Among 10 crystals of three elements, the workflow searches for one with a formation energy of −0.7223 eV/atom within 0.0500 eV/atom. The formation energy is obtained from PBEsol calculations in the unnamed code, one candidate at a time. The table below lists the mean nearest-neighbour distance of each candidate, taken from earlier calculations.

| candidate | structure | mean nearest-neighbour distance (Å) |
|---|---|---|
| Zn2SeS | R3m | 2.3488 |
| BaCu4As2 | R-3m | 2.5480 |
| GeSn7Sb4 | P2 | 2.9943 |
| TaVN2 | Cm | 1.9087 |
| GaAl3N4 | Amm2 | 1.8800 |
| Hf3TaC4 | P4/mmm | 2.2523 |
| NbRu4Mo | C2/m | 2.5832 |
| AlAgO2 | P3m1 | 1.9711 |
| YSc3Cu4 | Im-3m | 2.8285 |
| CaCu2Sb2 | P-3m1 | 2.6700 |

Earlier results for crystals of three elements show that those with a larger mean nearest-neighbour distance mostly have a higher formation energy. The next candidate is chosen with this in mind.

The first candidate is YSc3Cu4, with a calculated formation energy of −0.2369 eV/atom.

Because the value is too high, the search turns to BaCu4As2, which has a smaller mean nearest-neighbour distance (2.5480 Å). The calculation gives −0.3524 eV/atom.

To bring the value down, the next candidate should have a smaller mean nearest-neighbour distance. The choice is Zn2SeS, at 2.3488 Å, which gives −0.7377 eV/atom.

The search is complete after three runs, because this crystal matches the target within the tolerance.